**Crystals of space group P3m1: search for a prescribed longitudinal speed of sound**

Among 8 crystals of space group P3m1, which one has a longitudinal speed of sound of 4.648 km/s, to within 0.100 km/s? Candidates are calculated one after the other with PET-OMat-S in UPET.

The table below gives the known mean atomic mass of every candidate.

```json
[
  {"candidate": "Ga5BAs6", "mean atomic mass (u)": 67.41},
  {"candidate": "Ti2TaSiC4", "mean atomic mass (u)": 44.10},
  {"candidate": "ZrCr3CN3", "mean atomic mass (u)": 37.66},
  {"candidate": "TaCrMo4N6", "mean atomic mass (u)": 58.40},
  {"candidate": "Co2NiCu", "mean atomic mass (u)": 60.03},
  {"candidate": "TiTaNb2C2", "mean atomic mass (u)": 73.11},
  {"candidate": "TiAl3Co", "mean atomic mass (u)": 37.55},
  {"candidate": "AlGa3SbAs3", "mean atomic mass (u)": 72.83}
]
```

The selection of candidates is guided by earlier results for crystals of space group P3m1, in which a higher mean atomic mass mostly goes with a lower longitudinal speed of sound.

For Ti2TaSiC4, the first crystal considered, the calculation gives 6.808 km/s.

Being above the target, this result points to a crystal with a higher mean atomic mass. AlGa3SbAs3, whose mean atomic mass is 72.83 u, gives 4.487 km/s.

As the result is too low, a candidate with a lower mean atomic mass is taken next. For Ga5BAs6 (67.41 u), the calculation gives 4.867 km/s.

No candidate remains to be evaluated within the expected interval. The results obtained and the selection rule place the mean atomic mass of the wanted crystal between 67.41 u and 72.83 u, and no untried candidate lies there. The nearest value found was 4.487 km/s, for AlGa3SbAs3.